A search among films that contain silver for a chosen surface energy

Among 9 films that contain silver, we look for a surface energy of 1.1 J/m², within 0.1 J/m². Calculations with LDA in Quantum ESPRESSO test the candidates one after another.

Earlier calculations give the mean nearest-neighbour distance of each candidate. The table lists them.

```
candidate       crystal structure    film  mean nearest-neighbour distance (Å)
Ag3Hg(111)             Cu3Au type   7.1 Å                                 2.85
AgSe(010)                    C2/c   8.2 Å                                 2.60
ZnAg3(010)                   C2/m   7.1 Å                                 2.64
Ag3Au(001)                   C2/m   9.8 Å                                 2.78
GaAgO2(11-20)                P3m1   4.6 Å                                 1.90
SrAlAg2Sb(100)               I4mm   4.4 Å                                 2.71
AgAu2Sn(11-20)              P-6m2   6.2 Å                                 2.71
AgTcO4(001)                I4_1/a  11.1 Å                                 1.84
YAg2(100)                  I4/mmm   9.1 Å                                 2.89
```

We can use a trend here. Earlier results for films that contain silver show that the surface energy is mostly higher where the mean nearest-neighbour distance is larger. This points to the next candidate. First up: YAg2(100), with a surface energy of 1.6 J/m². Above target, so the search turns to a smaller mean nearest-neighbour distance. AgSe(010) has 2.60 Å and gives 0.8 J/m². Below target, so the search turns to a larger mean nearest-neighbour distance. Ag3Hg(111) has 2.85 Å and gives 0.9 J/m². The search ends here without a match. From the results so far and the rule behind the search, the wanted crystal should have a mean nearest-neighbour distance between 2.85 Å and 2.89 Å. None of the untried candidates falls in that range. The closest result came from Ag3Hg(111), at 0.9 J/m².